Task: among 12 crystals that contain gallium, locate one whose Young's modulus lies within 9 GPa of 61 GPa. Each candidate gets its own PBEsol calculation in VASP. Earlier calculations supply the formation energy of the candidates. They appear in the following table.

| candidate | formation energy (eV/atom) |
|---|---|
| Al2GaAsP2 (Imm2) | -0.47 |
| Ga2InSb3 (C222) | -0.09 |
| Al2GaAs3 (P3m1) | -0.39 |
| GaInSb2 (R3m) | -0.08 |
| MgZnAl2Ga2O8 (Imm2) | -2.49 |
| Ga2IrRu (Heusler) | -0.42 |
| GaIn2As2P (P3m1) | -0.23 |
| Sc5GaN6 (C2/m) | -1.74 |
| GaAlN2 (R3m) | -1.06 |
| GaInN2 (Pmn2_1) | -0.28 |
| ZnBeGaCuS4 (I-4) | -0.78 |
| GaBAsP (Pmm2) | -0.09 |

The choice follows a trend from earlier results: in crystals that contain gallium, the formation energy and Young's modulus mostly move in opposite directions, so a higher formation energy points to a lower Young's modulus.

1. We begin the search at GaIn2As2P, which yields 81 GPa.
2. Too high. We pick GaInSb2 with a higher formation energy of -0.08 eV/atom and obtain 60 GPa.

The result meets the target of 61 GPa, so this crystal is the answer.